# Screening crystals that contain rubidium for a chosen value of bulk modulus

I looked for a crystal among 9 crystals that contain rubidium whose bulk modulus is 10.7 GPa, allowing 0.8 GPa either way, using PBEsol in VASP on one candidate at a time. The volume per atom of each candidate is known from earlier calculations:

```
candidate       structure  volume per atom (Å³)
RbI             rock salt                  48.6
Rb2Au6P2IBr          P3m1                  29.7
RbTlBr4            P2_1/c                  36.4
CsRbO        half-Heusler                  27.3
RbAu3Se2            P-3m1                  28.0
Rb2PtH6             Fm-3m                  16.6
Rb2KNbO8            I-42m                  15.9
RbSrCO3F            P-6m2                  16.4
RbAg2I3              Cmcm                  37.2
```

Among crystals that contain rubidium, a larger volume per atom has mostly gone with a lower bulk modulus in earlier results, so I let that guide which candidate to try. My first calculation is for RbTlBr4. The result is 14.3 GPa. To bring the value down I go to a larger volume per atom: RbAg2I3 at 37.2 Å³ gives 12.8 GPa. That is too high, so I take a crystal with a larger volume per atom: RbI, with 48.6 Å³. It gives 11.1 GPa. So this is the one, found after three runs.